At which pressure would the minimum direct gap of CaCdHg6S8 (P-42m) come to 1.215 eV, within 0.010 eV? This was determined by GLLB-SC calculations in GPAW. The crystal structures had been relaxed with PBE before these calculations. The workflow allowed runs at 0, 2, 4 and 8 GPa and at no other settings.

Starting at 4 GPa, the calculated value was 1.100 eV. Being too low, the first result alone did not indicate which way to move. A second run at 0 GPa gave 0.947 eV. A straight line through the last two runs reached the target at about 7.0 GPa. The nearest setting available was 8 GPa, which gave 1.212 eV. The result lay close enough to the target of 1.215 eV, so the search stopped here.